Biaxial strain in the (111) plane needed for a chosen minimum direct gap in K2NaAlF6 (Fm-3m)

The minimum direct gap of K2NaAlF6 (Fm-3m) should come to 6.76 eV, give or take 0.01 eV. We vary the biaxial strain in the (111) plane and compute the minimum direct gap with PBE in Quantum ESPRESSO. Calculations exist for -0.75, 0, +0.75 and +1.5 % and for no other settings.

We start at 0 %. The result is 6.83 eV. The value is too high, but the direction is not yet known. A second run at -0.75 % gives 6.88 eV. A straight line through the last two runs reaches the target near +1.05 %. The closest available setting is +0.75 %, which gives 6.76 eV. This is within the tolerance, so the search ends.